Calculations with MACE-MPA-0+D3(BJ) in MACE were used to determine the biaxial strain in the (110) plane at which the strain normal to the plane of Ag2O (Pn-3m) reaches -3.23 %, within 0.30 %. No settings other than -1.6, -0.8, +0.8 and +1.6 % were considered in the calculations.

The first run, at -1.6 %, gives 3.08 %. The next run used -0.8 %, which gave 1.57 %. This setting was chosen on the side indicated by physics, since a crystal that is stretched in a plane usually gets thinner across it and the preceding value was too high.

The target is estimated at about +1.74 % by a straight line through the two latest runs. The nearest setting that can be used is +1.6 %, and it gives -3.33 %. The target -3.23 % is thereby reached within the tolerance, and no further runs were made.